We ask what strain along [0001] under uniaxial stress brings the minimum direct gap of Ga3InO6 (R3) to 4.398 eV, allowing a deviation of 0.009 eV. The answer is sought through calculations with GLLB-SC in GPAW. It should be said that the structures were not relaxed in these calculations but had been relaxed beforehand with PBEsol. The search is confined to the settings -1.5, -0.75, 0, +0.75 and +1.5 %, since these are the only ones at which a run can be made.

The search opens with a run at -0.75 %, which gives 4.367 eV. This is too low, and since a single run does not show which way to go, a second run is made at +0.75 %. It gives 4.277 eV. Taking the last two results as lying on a straight line gives an estimate of about -1.27 % for the target. The closest setting available is -1.5 %, where the calculation gives 4.402 eV. That is close enough to 4.398 eV, so no further run is needed.